**Tuning the volume per atom of MgS (rock salt) by biaxial strain in the (001) plane**

Goal: a volume per atom of 17.66 Å³ for MgS (rock salt), within 0.04 Å³, by choice of biaxial strain in the (001) plane. The runs are done with PBEsol in Quantum ESPRESSO 7.5. Only the settings -1.5, -0.75, 0, +0.75 and +1.5 % are available for runs.

A first run at -1.5 % returns 17.00 Å³. The value so far is too low. Since stretching a crystal usually gives it more volume, the next run uses 0 %. It gives 17.37 Å³. The linear estimate from the last two runs is about +1.18 %. We use the closest setting, +1.5 %, and get 17.76 Å³. We now know the answer lies between 0 % and +1.5 %. At +0.75 % the result is 17.57 Å³. The target of 17.66 Å³ falls between the results for +0.75 % and +1.5 %. These are neighbouring settings, and no setting between them is available. Neither result is close enough. The nearest is +0.75 %, with 17.57 Å³, and a straight line between the two results reaches the target at roughly +1.11 %.